## Solving for the strain along [100] under uniaxial stress at which SrTiO3 (Imma) reaches a target volume per atom

At which strain along [100] under uniaxial stress does the volume per atom of SrTiO3 (Imma) come to 11.815 Å³, within 0.006 Å³? We answer this with PBEsol calculations in GPAW. The available settings are -1.5, -1, -0.5 and 0 %. No others can be used.

A run at -0.5 % comes first. It returns 11.801 Å³. The value so far is too low. We know that stretching a crystal usually gives it more volume. The next setting is therefore 0 %. It gives 11.830 Å³. The target 11.815 Å³ lies between the results for -0.5 % and 0 %. No setting exists between these two. Neither result is within the tolerance. The best available is -0.5 %, giving 11.801 Å³. A line through both results meets the target at roughly -0.26 %.